The aim is to find the strain along [110] under uniaxial stress at which the mean nearest-neighbour distance of SnO2 (Fd-3m) reaches 2.045 Å, within 0.001 Å. This is determined by calculations with rigid-ion Morse in LAMMPS. The admissible settings for a run are limited to -3.6, -2.4, -1.2 and 0 %.

The search begins at 0 %, where the result is 2.060 Å. At this stage the result was too high. It is known that stretching a crystal usually moves its atoms apart. Accordingly, the search moved to -2.4 %, where the calculated value was 2.050 Å. Drawing a straight line through the two latest results gives about -3.6 % for the target. The run is made at -3.6 %, the nearest available setting, and yields 2.045 Å. This satisfies the tolerance. In total the search comprised three runs.

The runs described above are listed in the following table in the order in which they were carried out.

```
strain (%)  mean nearest-neighbour distance (Å)
0                                         2.060
-2.4                                      2.050
-3.6                                      2.045
```